**Volume per atom of GaIn2N3 (Cm) as a function of strain along [001] under uniaxial stress**

To find the strain along [001] under uniaxial stress that gives GaIn2N3 (Cm) a volume per atom of 14.59 Å³ (within 0.01 Å³), we ran a series of PBE calculations in the unnamed code. Keep in mind that the calculations are available at -2.4, -1.2, 0, +1.2 and +2.4 % and at no other settings.

We start at 0 %. This gives 14.53 Å³. The current value is too low, and stretching a crystal usually gives it more volume. This points to +1.2 % as the next setting. The run gives 14.60 Å³. That meets the target within the tolerance, which ends the search after two runs. Exactly 14.59 Å³ corresponds, by interpolation between the runs, to about +1.03 %.